The aim here is a lattice parameter c of 8.4593 Å for Ti3CrN4 (P4/mmm), accurate to 0.0100 Å, and the setting to vary is the share of Ti replaced by Hf. All runs use r2SCAN in VASP 6.6.1. The calculations are limited to a fixed set of settings, namely 0, 16.7, 50, 83.3 and 100 %, and no values in between are available.

Starting at 100 %, we find 8.8611 Å. With the first run at one end of the range and its value too high, there is only one direction left to search. 50 % comes next and yields 8.6557 Å. A linear estimate from the last two runs puts the target at roughly 2 %. The nearest setting is 0 %, which gives 8.4297 Å. The target lies between the results at 0 % and 50 %, so we try 16.7 %, which lies between them. It gives 8.5046 Å. No setting delivers a result within the tolerance. The target of 8.4593 Å is bracketed by the adjacent settings 0 % and 16.7 %, but neither one is close enough. We therefore report 0 %, with 8.4297 Å, as the nearest, and note that a linear estimate puts the target at about 7 %.

In order of execution, the runs discussed so far are summarised below.

```
share replaced (%)   c (Å)
100                 8.8611
50                  8.6557
0                   8.4297
16.7                8.5046
```